I have 17 crystals that contain rhenium to choose from, and I want one with a formation energy of -0.36 eV/atom within 0.03 eV/atom. I compute the formation energy for one candidate at a time, with r2SCAN+D3(BJ) in GPAW.

The table below gives the mean nearest-neighbour distance of each candidate, as known from earlier calculations.

```
candidate   structure  mean nearest-neighbour distance (Å)
ReMoTe2S2       P-6m2                                2.548
ReSnSe2S2        P3m1                                2.546
TiReTe2S2        P3m1                                2.515
ReMo3Te4S4         Pm                                2.516
TaReW2S8         P2/m                                2.415
TaNb2ReS8        P2/m                                2.438
NbReTe2S2      Pmn2_1                                2.521
ReWS4              Cm                                2.381
ReMoP2I2       Pmc2_1                                2.479
ReMoTe4        P2_1/m                                2.691
ReMoTe2Se2       P3m1                                2.581
ReMoSe4            Cm                                2.500
ReWMo2S8           Cm                                2.388
ReMoSe4        P2_1/m                                2.505
ReWS4          P2_1/m                                2.380
ReMoS4             Pm                                2.377
TaReTe2S2        P3m1                                2.531
```

To choose the next candidate, I relied on earlier results for crystals that contain rhenium: in these, a larger mean nearest-neighbour distance mostly comes with a higher formation energy. Starting with ReWS4 (P2_1/m), I get -0.74 eV/atom for the formation energy. The value is below the target. I therefore chose ReMoSe4 (Cm), with its larger mean nearest-neighbour distance of 2.500 Å, and got -0.47 eV/atom. Drawing a straight line through the two latest results suggests a mean nearest-neighbour distance of roughly 2.549 Å. The closest remaining crystal is ReMoTe2S2, at 2.548 Å, which yields -0.35 eV/atom. This crystal meets the target of -0.36 eV/atom, and I stopped the search here.